The aim of this series is to determine at which pressure the density of Ti3SnS8 (P-4m2) reaches 4.42 g/cm³, within 0.03 g/cm³. Calculations with SevenNet-0 in SevenNet 0.13.0 are used to answer this. The runs are restricted to 0, 5, 10 and 20 GPa, and no other settings are available.

The initial run was made at 0 GPa and produced 3.77 g/cm³. It is established that pressure raises the density. Given that the value so far is too low, the next setting to examine is 5 GPa, and its result is 4.01 g/cm³. A linear estimate from the last two results places the target at about 13.5 GPa. The run was made at 10 GPa, the closest setting available, and yielded 4.17 g/cm³. On a straight-line estimate through the last two results, the target lies at about 17.8 GPa. The next run was therefore made at 20 GPa, the nearest possible setting, and gave 4.41 g/cm³. This value agrees with the target of 4.42 g/cm³ within the tolerance, and the search ends here.

For reference, all runs reported so far are summarised in the table below, in order of execution.

```
pressure (GPa)  density (g/cm³)
0                          3.77
5                          4.01
10                         4.17
20                         4.41
```